# How the band gap of ZnS (zinc blende) depends on thickness of a film with (110) faces

The target is a band gap of 3.174 eV for ZnS (zinc blende), within 0.040 eV. I varied the thickness of a film with (110) faces and calculated each setting with PBE in SIESTA. Any run would have to use one of 3.9, 7.7, 11.6 and 15.4 Å.

I started at 11.6 Å. That gives 2.499 eV. That lies below the target. A second run at 3.9 Å was needed to find the direction. It gives 3.171 eV. At 3.9 Å I get 3.171 eV, which is within tolerance. That ends the search after two runs.